Selecting, from crystals of the CsCl type, a crystal of given bulk modulus

Calculations with SevenNet-0 in SevenNet 0.13.0 are used to find, among 12 crystals of the CsCl type, a crystal with a bulk modulus of 67.3 GPa, within 7.0 GPa. The candidates are treated one at a time.

The mean nearest-neighbour distance of each candidate is known from earlier calculations and is listed in the following table.

\begin{tabular}{lr}
\hline
candidate & mean nearest-neighbour distance (Å) \\
\hline
ScPt & 2.865 \\
TaMo & 2.802 \\
AlRh & 2.602 \\
GdCu & 3.039 \\
CaPd & 3.060 \\
AlIr & 2.614 \\
CoCu & 2.461 \\
HfRu & 2.812 \\
CrFe & 2.455 \\
TiMo & 2.739 \\
ScCu & 2.819 \\
AlCo & 2.473 \\
\hline
\end{tabular}

In selecting candidates, use is made of the observation, based on earlier results for crystals of the CsCl type, that a larger mean nearest-neighbour distance is mostly associated with a lower bulk modulus. Starting with AlRh, the calculated bulk modulus is 206.5 GPa. This value is too high, so a crystal with a larger mean nearest-neighbour distance is considered next: GdCu, whose mean nearest-neighbour distance is 3.039 Å. It gives 67.2 GPa. As this value is within the tolerance of the target, the search is concluded, and this crystal is the one sought.